Which of the crystals that contain oxygen has the wanted minimum direct gap

We look among 10 crystals that contain oxygen for one whose minimum direct gap is 4.05 eV, to within 0.20 eV. Each candidate is calculated separately with GLLB-SC in GPAW 26.7.0. Before these calculations, the structures had been relaxed with PBE+D3(BJ). The mean atomic mass is known for all candidates. Here it is:

| candidate | mean atomic mass (u) |
|---|---|
| HfSnO4 (P-3m1) | 60 |
| Sb2IBrO2 (P4mm) | 80 |
| MgTiO3 (P4mm) | 24 |
| Ta2BiPS4O4 (Cm) | 66 |
| RbHO (P2_1/m) | 34 |
| AlIO (Pmmn) | 57 |
| Hg3B2O6 (R-3c) | 65 |
| AlClO (Pmmn) | 26 |
| VAsO5 (P-1) | 29 |
| SiO2 (I4/mcm) | 20 |

Earlier results on crystals that contain oxygen link the two properties. Where the mean atomic mass is higher, the minimum direct gap is mostly smaller, and this guides which candidate to try.

1. Starting with SiO2, we get a minimum direct gap of 8.82 eV.
2. Since that is too high, we pick a crystal with a higher mean atomic mass, namely Hg3B2O6 at 65 u. It gives 4.17 eV.

So this is the crystal we were looking for.